The aim is to find the pressure at which the mean nearest-neighbour distance of La2ScAlO6 (P4/mmm) reaches 2.0864 Å, to within 0.0010 Å. This is determined from calculations with PBE in VASP. Calculations are available only at 0, 2, 4, 6 and 8 GPa.

At 4 GPa, the first calculation gives 2.0716 Å. At this stage the result is too low. It is known that pressure usually brings the atoms closer together, so the search moved to 0 GPa, which gave 2.0869 Å. This meets the target within the tolerance, so the search is complete after two runs.